Which of 9 films that contain indium has a surface energy of 1.009 J/m², to within 0.030 J/m²? The surface energy is obtained candidate by candidate from PET-OMat-S calculations in UPET.

The mean nearest-neighbour distance of every candidate is known from earlier calculations and is given in the following table.

```
candidate          crystal structure    film  mean nearest-neighbour distance (Å)
InGaZnO4(11-20)                  R3m   8.3 Å                                1.970
In3Sb2As(100)                  I-4m2   6.8 Å                                2.779
In4AsP2N(11-20)                  R3m   6.1 Å                                2.417
Sc4InN5(001)                    I4/m   4.5 Å                                2.175
GaIn2SbAs2(11-20)               P3m1   6.5 Å                                2.625
Sc3AlInN5(110)                  I4mm   6.7 Å                                2.125
AlIn2AsP2(100)                  Imm2   8.3 Å                                2.451
GaInSe3(11-20)                   R3c  13.6 Å                                2.459
In4Au(110)                      Ccce   5.6 Å                                2.836
```

Earlier calculations on films that contain indium indicate that mean nearest-neighbour distance and surface energy mostly move in opposite directions: a larger mean nearest-neighbour distance usually accompanies a lower surface energy. The candidates are chosen accordingly.

The initial calculation, for In4Au(110), yields 0.355 J/m². Since the result is too low, In4AsP2N(11-20) is chosen next for its smaller mean nearest-neighbour distance (2.417 Å). Its calculation yields 0.496 J/m². The value lies below the target. The search therefore moves to InGaZnO4(11-20), with a smaller mean nearest-neighbour distance of 1.970 Å, and obtains 0.989 J/m². With its result inside the tolerance, this crystal is the one sought, and no further candidates are examined.